One at a time, 17 elemental crystals are calculated with LDA in SIESTA until one has a maximum zone-centre phonon frequency without LO shift of 282.9 cm⁻¹, within 10.0 cm⁻¹. Each candidate has a known volume per atom from earlier calculations. They are as follows.

\begin{tabular}{lrr}
\hline
candidate & structure & volume per atom (Å³) \\
\hline
Si & diamond & 19.88 \\
Os & hcp & 13.73 \\
Sn & I4\_1/amd & 26.66 \\
Zr & hcp & 21.94 \\
Hf & hcp & 20.72 \\
V & hcp & 12.99 \\
Co & hcp & 9.99 \\
Au & hcp & 16.62 \\
Sn & P6\_3/mmc & 34.29 \\
Cu & hcp & 10.84 \\
Pd & hcp & 14.24 \\
Sc & hcp & 22.52 \\
Nb & hcp & 17.70 \\
Ru & hcp & 13.16 \\
Ge & Ia-3 & 20.89 \\
Rh & hcp & 13.36 \\
Si & Ia-3 & 17.93 \\
\hline
\end{tabular}

For elemental crystals, earlier results link a larger volume per atom with a lower maximum zone-centre phonon frequency without LO shift in most cases. That trend steers the choice of candidate. The search starts with Co, whose maximum zone-centre phonon frequency without LO shift comes out at 297.1 cm⁻¹. Since the value is too high, Cu is chosen for its larger volume per atom of 10.84 Å³. Its result is 289.1 cm⁻¹. This is the crystal in question, and the search ends.